### Finding the strain along [001] under uniaxial stress that gives AlAs (zinc blende) a chosen mean nearest-neighbour distance

The aim is to find the strain along [001] under uniaxial stress at which the mean nearest-neighbour distance of AlAs (zinc blende) reaches 2.4697 Å, within 0.0004 Å. Calculations with PBE+D3 in CP2K 2026.2 answer this. Only the settings -1.6, -0.8, 0, +0.8 and +1.6 % are accessible in the calculations.

The initial setting is -1.6 %. It gives 2.4630 Å. The last result was too low. The correction follows from the fact that stretching a crystal usually moves its atoms apart. The next run was made at -0.8 %. This gave 2.4650 Å. The last two runs suggest, by a linear estimate, a setting of about +1.08 %. The closest available one is +0.8 %. It gives 2.4695 Å. This value is within the tolerance. The search ends after three runs.

The table that follows records each run in the sequence in which it was performed.

| strain (%) | mean nearest-neighbour distance (Å) |
|---|---|
| -1.6 | 2.4630 |
| -0.8 | 2.4650 |
| 0.8 | 2.4695 |